At which share of P replaced by As does the mean nearest-neighbour distance of PH4F (P6_3mc) come to 1.32 Å, within 0.01 Å? Calculations with PBE+D3(BJ), run in the unnamed code, are used to settle this. The available settings are 0, 25, 50, 75 and 100 %, and runs at any other setting are not possible.

The first run, at 25 %, gives 1.29 Å. As the result is too low and the direction of change is not yet known, the workflow tries 75 % next and obtains 1.32 Å. With this, the target of 1.32 Å is met within the tolerance, and no further runs are needed.